**Pressure as a control on the lattice parameter b of AlIn2N3 (Cmc2_1)**

At which pressure does the lattice parameter b of AlIn2N3 (Cmc2_1) reach 17.43 Å, within 0.03 Å? I answer this question with calculations using PBEsol+D3(BJ) in SIESTA. The available data are limited to the settings 0, 5, 10 and 20 GPa.

The first run, at 0 GPa, gives 17.72 Å. The value so far is too high. Since pressure usually shortens the lattice parameters, I move to 10 GPa, which gives 17.42 Å. This lies within the tolerance of the target, so I end the search here, after two runs. An interpolation between the runs puts the setting for exactly 17.43 Å at roughly 9.67 GPa.